The question here is at which biaxial strain in the (001) plane the minimum direct gap of ZnGa4CdO8 (C2/m) reaches 0.858 eV, within 0.005 eV. We answer it with PBE calculations in Quantum ESPRESSO. Runs can be done at -1, -0.5, 0, +0.5 and +1 %, but not at any setting in between or beyond.

A first calculation at 0 % yields 0.808 eV. We are below the target, and with only one run we cannot say which way to go. Trying -1 % gives 0.856 eV. This lies within the tolerance, and we stop here after two runs.